In this protocol the pressure is varied until the lattice parameter a of In2CdGeO6 (P-6m2), calculated with r2SCAN in VASP, matches 3.4739 Å within 0.0020 Å. Runs are available at 0, 2.5, 5, 7.5 and 10 GPa and at no other setting.

The first run, at 0 GPa, gives 3.4941 Å. As the current result is too high and pressure usually shortens the lattice parameters, the search continues on the side this indicates, with 5 GPa. That run gives 3.4734 Å. Since this falls inside the tolerance, the search ends, after two runs in total.